Locating the strain along [001] under uniaxial stress at which GeSnO4 (C2) attains a target volume per atom

We determine the strain along [001] under uniaxial stress at which the volume per atom of GeSnO4 (C2) reaches 19.13 Å³ to within 0.02 Å³, using PBEsol calculations in VASP 6.6.1. Runs are available exclusively at -0.8, 0, +0.8 and +1.6 %, and no intermediate settings were examined.

An initial run at 0 % yields 19.10 Å³.
The result to date is too low. It is established that stretching a crystal usually gives it more volume, so the search continues with +1.6 %, for which a value of 19.25 Å³ is obtained.
The results at 0 % and +1.6 % bracket the target. A run at +0.8 %, lying between the two, returns 19.18 Å³.
The target of 19.13 Å³ is bracketed by the neighbouring settings 0 % and +0.8 %, but both results lie outside the tolerance. The best available setting is 0 %, which gives 19.10 Å³, and a straight-line interpolation puts the target at approximately +0.30 %.